The question here is which pressure brings the lattice parameter a of LaScO3 (P3m1) to 3.6568 Å within 0.0020 Å, and we address it with PBEsol in Quantum ESPRESSO. Runs were possible at 0, 2, 4 and 8 GPa and at no other settings, which limits the question to these points.

The first run, at 2 GPa, gives 3.6683 Å. The value so far was too high. Because pressure usually shortens the lattice parameters, the next run used 8 GPa, which gave 3.6380 Å.

A linear estimate from the last two runs points to about 4.3 GPa, so we run at 4 GPa, the closest available setting, and obtain 3.6576 Å. That is close enough to the target of 3.6568 Å, and the search is complete after three runs.